The task is to find the pressure at which Li2Te (antifluorite) has a lattice parameter a of 6.3466 Å, to within 0.0100 Å. Calculations with PBEsol, performed in ABINIT, provide the answer. Only the settings 0, 1.5, 3 and 4.5 GPa can be used in the calculations.

We begin at 0 GPa and obtain 6.4534 Å. Because the current value is too high and pressure usually shortens the lattice parameters, the setting is moved accordingly. The run at 1.5 GPa gives 6.3472 Å. The result falls within the tolerance, and the search stops after two runs.